The task: find, among 8 crystals of three elements, a crystal whose elastic constant C44 is 129 GPa within 4 GPa. We run rVV10 in Quantum ESPRESSO, one candidate at a time. We already have the volume per atom for all candidates from earlier calculations. Here they are.

| candidate | volume per atom (Å³) |
|---|---|
| SrCaTe2 (P4/mmm) | 35.422 |
| Sc2Ge2Te5 (P-3m1) | 29.776 |
| Ti3TaC4 (Pm-3m) | 10.629 |
| Li2CdGe (Heusler) | 16.879 |
| HfPtSi (half-Heusler) | 19.396 |
| Li2CdSi (Heusler) | 16.250 |
| SrCaS2 (P4/mmm) | 25.560 |
| TaMo3C4 (Pm-3m) | 10.835 |

For crystals of three elements, earlier results point to a pattern: when the volume per atom is larger, the elastic constant C44 is mostly lower. We choose candidates with that in mind.

1. For Li2CdGe, the first candidate, the elastic constant C44 is 37 GPa.
2. Below the target, so a smaller volume per atom is next: TaMo3C4 with 10.835 Å³. Result: 128 GPa.

This is the crystal we were after, found after two runs.